### The band gap of crystals of space group I4_1/a and the choice of a candidate

One at a time, candidates from 9 crystals of space group I4_1/a are calculated with r2SCAN in the unnamed code until one shows a band gap of 1.1 eV, within 0.2 eV. The table below lists the formation energy of each candidate, taken from calculations made earlier.

\begin{tabular}{lr}
\hline
candidate & formation energy (eV/atom) \\
\hline
CaMoO4 & -2.756 \\
NbO2 & -2.791 \\
HfGeO4 & -2.828 \\
CaWS4 & -1.091 \\
NiCu2O4 & -0.695 \\
Cu2PtO4 & -0.548 \\
YVO4 & -3.277 \\
ScNbO4 & -3.337 \\
LuSbO4 & -2.546 \\
\hline
\end{tabular}

For crystals of space group I4_1/a, previous results indicate that the band gap is mostly smaller where the formation energy is higher. The search uses this to select candidates. YVO4 is taken first, with a result of 3.2 eV. The value exceeds the target, so the search moves to a higher formation energy, taking LuSbO4 (−2.546 eV/atom). Its result is 3.0 eV. This is too high, so a crystal with a higher formation energy comes next: CaWS4, with a formation energy of −1.091 eV/atom. It gives 1.1 eV. This crystal is therefore the one sought, and the search ends.